# A crystal with a chosen band gap, picked from crystals of space group P1

Among 13 crystals of space group P1, which one has a band gap of 2.9 eV, within 0.2 eV? PBEsol calculations in VASP 6.6.1 are run for one candidate at a time. The table lists the mean atomic mass of all candidates, known beforehand.

| candidate | mean atomic mass (u) |
|---|---|
| GeSnSe3S | 76.7 |
| ScInSiSnO7 | 38.1 |
| AlIn3Bi2P2 | 106.4 |
| Si3Sn | 50.7 |
| Si3SnSe4S4 | 53.9 |
| MgZn3Cl8 | 42.0 |
| Al3GaIn4As4P4 | 64.6 |
| HfSi4Ge3O16 | 31.9 |
| Al2CdTe2Se2 | 82.8 |
| K3NaH4S4 | 22.7 |
| Co3Cu2Ag2Rh | 77.8 |
| MgZnCd2Se4 | 78.8 |
| Cs4H4SeS3O16 | 34.5 |

For crystals of space group P1, earlier results indicate that the band gap is mostly smaller where the mean atomic mass is higher. The search uses this to decide which candidate to try. The search starts with Si3Sn. The result is 0.0 eV. That is too low. So the next candidate has a lower mean atomic mass: K3NaH4S4, with 22.7 u. It gives 3.0 eV. That matches 2.9 eV. Search done after two runs.